## Looking through niobium-doped crystals for a crystal with a given substitution energy

Among 10 niobium-doped crystals, we look for a substitution energy of −0.415 eV, give or take 0.100 eV. The candidates are calculated one after another using r2SCAN+D3(BJ) in VASP. From earlier calculations we already know the change in volume per atom of each candidate:

| candidate | crystal structure | defect | change in volume (%) |
|---|---|---|---|
| ZrTiS4 | P-3m1 | Nb-doped, cell of 24 atoms | −2.56 |
| Ta2Se | P4/nmm | Nb-doped, cell of 24 atoms | −0.07 |
| TaW3S8 | Pmm2 | Nb-doped, cell of 24 atoms | 1.16 |
| ZrHfTa2Te8 | P2/m | Nb-doped, cell of 24 atoms | −0.05 |
| TaS2 | R-3m | Nb-doped, cell of 24 atoms | −0.03 |
| WS2 | P6_3/mmc | Nb-doped, cell of 24 atoms | 0.37 |
| ZrHfTeSe3 | Pm | Nb-doped, cell of 24 atoms | −2.25 |
| Mo2TeS3 | P3m1 | Nb-doped, cell of 24 atoms | 0.32 |
| WMoTeSe3 | P3m1 | Nb-doped, cell of 24 atoms | 0.62 |
| W3MoS8 | Pmm2 | Nb-doped, cell of 24 atoms | 0.35 |

For niobium-doped crystals, earlier results suggest a simple guide: a larger change in volume per atom usually comes with a lower substitution energy.

First up is Nb-doped Mo2TeS3. Its substitution energy is −1.136 eV. Too low. We move to Nb-doped ZrHfTa2Te8, whose change in volume per atom is smaller at −0.05 %, and get −0.359 eV. This crystal is the one we were looking for, and the search stops here.